Biaxial strain in the (111) plane as a means to set the mean nearest-neighbour distance of ZrN (rock salt)

The aim here is to find the biaxial strain in the (111) plane that gives ZrN (rock salt) a mean nearest-neighbour distance of 2.2689 Å, within 0.0010 Å. All runs use HSE06, in the unnamed plane-wave code. The available runs are limited to -2.4, -1.6, -0.8 and 0 %.

Starting at 0 %, the value is 2.2812 Å. So far the value is too high. It is known that stretching a crystal usually moves its atoms apart. The search therefore moves to -1.6 %, which gives 2.2682 Å. That is within the tolerance, so no further run is needed. Interpolating between the runs gives about -1.514 % for exactly 2.2689 Å.